For ScAlGa2N4 (P3m1), we search for the pressure that brings the minimum direct gap to 2.452 eV. A result within 0.030 eV counts as a match. The method is WC, and the program is GPAW. The runs are limited to 0, 4, 8 and 16 GPa.

We begin with a run at 16 GPa. It gives 2.962 eV. The search started at one end of the range, and the result was too high. That leaves only the settings on one side. I chose 8 GPa for the next run. The result was 2.720 eV.

A linear estimate from the last two runs gives about -0.9 GPa. The closest setting we have is 0 GPa. The run there gives 2.442 eV. So the target of 2.452 eV is met within the tolerance. It took three runs.

Every run from the steps above appears in the table below, with the first run at the top.

\begin{tabular}{lr}
\hline
pressure (GPa) & minimum direct gap (eV) \\
\hline
16 & 2.962 \\
8 & 2.720 \\
0 & 2.442 \\
\hline
\end{tabular}